**Finding the shear strain between [001] and [110] at which Tl (fcc) reaches a target Fermi velocity**

At which shear strain between [001] and [110] does the Fermi velocity of Tl (fcc) reach 11.939 ×10⁵ m/s, within 0.008 ×10⁵ m/s? This question is answered by calculations with LDA in SIESTA. The setup permits calculations at 0, +1.5, +3 and +4.5 %, and no other values can be chosen.

At 0 %, the calculation yields 12.030 ×10⁵ m/s. An initial value above the target, obtained at the limit of the range, left settings on only one side to try. Next was +3 %: 11.937 ×10⁵ m/s. With this value the target of 11.939 ×10⁵ m/s is met within the tolerance, and the search is finished. An interpolation between the runs places the exact value of 11.939 ×10⁵ m/s at about +2.94 %.